# Finding the share of Te replaced by S that gives GeSnTeSe (Amm2) the wanted lattice parameter b

At which share of Te replaced by S does the lattice parameter b of GeSnTeSe (Amm2) reach 5.7610 Å, within 0.0100 Å? We answer this with calculations using PBEsol in VASP. Only the settings 0, 33.3, 66.7 and 100 % can be used for the runs, so we have to pick from this list.

For a start, we try 33.3 %, which gives 5.8750 Å. Too high. To see which way the value moves, we need a second run, this time at 100 %. It gives 5.6821 Å. Following a straight line through the last two runs, the target should be at about 73 %. So we try 66.7 %, the nearest available setting, and get 5.7672 Å. That is close enough to the target of 5.7610 Å, so the search stops here after three runs.

Here are all the runs from this walkthrough, shown in the order we ran them.

```
share replaced (%)   b (Å)
33.3                5.8750
100                 5.6821
66.7                5.7672
```